Question: at which thickness of a film with (10-10) faces does the band gap of GaAs (wurtzite) reach 0.797 eV, within 0.050 eV? Calculations with PBEsol in VASP are used to answer it. Runs are available only at 3.5, 6.9, 10.4 and 13.9 Å.

A first calculation at 6.9 Å returns 1.035 eV.

Too high. With only one point the direction is unclear, so 13.9 Å was tried next, giving 0.785 eV. The result meets the target (0.797 eV) within tolerance. Search complete.